# The volume per atom of HfTi2NbO8 (Pmmm) as a function of biaxial strain in the (001) plane

We searched for the biaxial strain in the (001) plane that brings the volume per atom of HfTi2NbO8 (Pmmm) to 11.65 Å³ within 0.03 Å³, calculating each setting with r2SCAN in VASP. Calculations are available only at -1, 0, +1 and +2 %, so the answer is limited to these settings.

At 0 %, the starting point, the result is 11.29 Å³.

It is known that stretching a crystal usually gives it more volume. As the value so far is too low, the search turned to +1 %, where the result was 11.47 Å³.

From a straight line through the two latest points, the target should lie at about +2.0 %. The closest setting, +2 %, gives 11.64 Å³.

This is within the tolerance, which ends the search after three runs.